Runs with RPBE in VASP search for the biaxial strain in the (001) plane that brings the in-plane stress of SiC3 (P-4m2) to 5.96 GPa, within 1.00 GPa. Runs are possible only at -2, -1, +1 and +2 %.

The first run, at -2 %, gives -12.56 GPa. The value so far is too low. Since more stretching needs more tensile stress, the next setting is +1 %. It gives 5.56 GPa. Close enough to 5.96 GPa. The search stops after two runs.